For ZnTe (P6_422), the density depends on the pressure. Runs with r2SCAN in VASP find the pressure that gives 6.60 g/cm³, within 0.04 g/cm³. Only the settings 0, 2, 4, 6 and 8 GPa can be computed.

The search starts at 0 GPa. The result is 6.19 g/cm³. The value is too low. We know that pressure raises the density. So we move to 2 GPa. The result is 6.40 g/cm³.

A linear estimate from the last two runs gives about 3.9 GPa. The run is made at 4 GPa, the nearest setting. Result: 6.59 g/cm³. The result is close enough to the target. No further run is needed.

Below is the full list of runs, in the order they were carried out.

```
pressure (GPa)  density (g/cm³)
0                          6.19
2                          6.40
4                          6.59
```